Suppose we want a crystal with a density of 11.60 g/cm³, give or take 0.30 g/cm³, among 11 crystals that contain oxygen. We calculate the density of the candidates one by one with PBE+D3(BJ), using the unnamed plane-wave code.

To guide the search, we can use the mean atomic mass of each candidate, which is already known and given in the table.

| candidate | structure | mean atomic mass (u) |
|---|---|---|
| NiO2 | C2/m | 30.2 |
| TeO2 | P2_12_12_1 | 53.2 |
| IrO2 | P4_2/mnm | 74.7 |
| Li2O | antifluorite | 10.0 |
| TiO2 | rutile | 26.6 |
| P2Se2O | P4mm | 47.2 |
| TaO2 | CdI2 type | 71.0 |
| SnO2 | rutile | 50.2 |
| KSrHfNbO6 | F-43m | 49.4 |
| Al2O3 | Pmm2 | 20.4 |
| SiO2 | Fd-3m | 20.0 |

Our choice was guided by earlier results for crystals that contain oxygen, which show that those with a higher mean atomic mass mostly also have a higher density.

The first candidate is KSrHfNbO6, and its density comes out as 6.09 g/cm³. That is too low. The next candidate should have a higher mean atomic mass, so we choose IrO2, with 74.7 u, and obtain 11.58 g/cm³. This crystal fulfils the target of 11.60 g/cm³. It is the one we were looking for, found after two runs.